Which of these 11 crystals that contain silicon has a band gap of 1.04 eV, within 0.10 eV? We calculate the band gap with PW91 in SIESTA, one candidate at a time. Before these calculations, the structures had been relaxed with LDA, which is not the method used for the values here.

We do know one thing in advance: the mean atomic mass of each candidate, listed below.

```
candidate,mean atomic mass (u)
Si2Ge3C (Imm2),48
Si4GePbN8 (R3m),36
ZrSi3O8 (Cmmm),25
TiSiGe (Fdd2),50
Ti5TaSi2C4 (P-3m1),44
ZrSi4GeN8 (R3m),28
In2Si2O7 (C2/m),36
Si2GeN4 (P1),26
Ni3PdSiGe3 (Pm),66
HfSi4GeN8 (R3m),34
NiPtSiGe (P2_1),89
```

We can use what is known about crystals that contain silicon. In earlier results, those with a higher mean atomic mass mostly had a smaller band gap, and we choose the next candidate accordingly. Our first calculation is for Ti5TaSi2C4, with a result of 0.00 eV. That is too low, so we turn to a crystal with a lower mean atomic mass: ZrSi4GeN8, with 28 u. It gives 1.32 eV. A straight line through the last two results puts the target at a mean atomic mass of about 31 u. Of the candidates left, HfSi4GeN8 comes nearest, with 34 u, and it gives 1.46 eV. The result for HfSi4GeN8 moved away from the target, against the rule of thumb. So mean atomic mass is not all that counts, and we carry on with the search. Since we are above the target, we move to a higher mean atomic mass. The candidate is Si4GePbN8 (36 u), and it gives 0.99 eV. So this crystal fits the target within the tolerance, and we stop here.